## Biaxial strain in the (0001) plane needed for a chosen minimum direct gap in AlGa3O6 (R3)

At which biaxial strain in the (0001) plane does the minimum direct gap of AlGa3O6 (R3) reach 4.704 eV, within 0.060 eV? We answer this with PBE0@PBE calculations in GPAW. The structures were relaxed beforehand with PBE. The search is limited to -3, -1.5, 0, +1.5 and +3 %. Runs at other settings are not possible.

First run: 0 %, giving 5.528 eV. This is too high. One run does not show which way to go, so we try -3 %. It gives 5.921 eV. This step moved away from the target. A run at +1.5 %, on the opposite side, gives 5.138 eV. From the last two runs, a straight line hits the target at roughly +4.0 %. At +3 %, the closest setting, the result is 4.733 eV. The result meets the tolerance. We stop here.